The search determines the pressure at which the mean nearest-neighbour distance of LaNbS4 (Cm) reaches 2.498 Å to within 0.002 Å, using PBE+D3(BJ) calculations in GPAW. The computed data cover only the settings 0, 0.5, 1, 1.5 and 2 GPa.

Run one, at 0 GPa, gives 2.502 Å.

The value so far is too high. Since pressure usually brings the atoms closer together, the next run uses 0.5 GPa, which gives 2.497 Å.

This meets the target within the tolerance and concludes the search.